The surface energy of GeN2 (Pa-3) is to be brought to 1.315 J/m², within 0.005 J/m², by varying the thickness of a film with (001) faces. Each run is a MACE-MPA-0+D3(BJ) calculation in MACE. Only the settings 4.7, 7, 9.4 and 11.7 Å are available for runs.

At 7 Å the first run gives 1.257 J/m². Too low. With one run the direction is unknown, so a second run is made at 11.7 Å. It gives 1.315 J/m². This lies within the tolerance of the target, so no further run is needed. Total: two runs.